Finding a crystal with a set effective hole mass among crystals of space group R3m that contain selenium

Among 10 crystals of space group R3m that contain selenium, we looked for an effective hole mass of 0.266 mₑ to within 0.010 mₑ, calculating one candidate at a time with PBE in Quantum ESPRESSO.

Each candidate's band gap had been calculated earlier. These values are given below.

| candidate | band gap (eV) |
|---|---|
| Ge4Te3Se | 0.34 |
| Zn3Cd2Se2S3 | 0.67 |
| Zn2Cd2Te3Se | 0.44 |
| Mg2Zn3Te4Se | 0.62 |
| Cd5Se4S | 0.51 |
| Mg3Cd5SeS7 | 1.34 |
| Mg2Cd3SeS4 | 1.55 |
| Mg2Zn3SeS4 | 1.76 |
| Mg2Hg3SeS4 | 0.32 |
| Mg3ZnTe3Se | 1.69 |

Earlier results had shown that, for crystals of space group R3m that contain selenium, the band gap and effective hole mass mostly rise together, a larger band gap going with a larger effective hole mass. This informed the choice.

The search began with Mg3Cd5SeS7. Its effective hole mass was 0.492 mₑ. Too high. The next candidate, Mg2Zn3Te4Se, had a smaller band gap of 0.62 eV and came out at 0.269 mₑ. The result was within the tolerance, and the search ended with this crystal.